Finding the pressure that gives Ba2TiSnO6 (Fm-3m) the lattice parameter a we want

We run SIESTA with optB88-vdW on Ba2TiSnO6 (Fm-3m) and change the pressure until the lattice parameter a lands on 8.09 Å, within 0.01 Å. We can only run calculations at 0, 2, 4, 6 and 8 GPa, so those are the settings we have to work with.

At 0 GPa, our first calculation gives 8.22 Å. Right now we are too high. Here the physics helps: pressure usually shortens the lattice parameters. That points us to 2 GPa, which gives 8.18 Å. A straight line through the last two runs hits the target at about 6.5 GPa. The nearest setting we can use is 6 GPa, and it gives 8.12 Å. A straight line through our last two results says about 8.0 GPa. We pick 8 GPa, the setting nearest to it, and get 8.09 Å. This one lands close enough to 8.09 Å, inside the tolerance, and the search ends.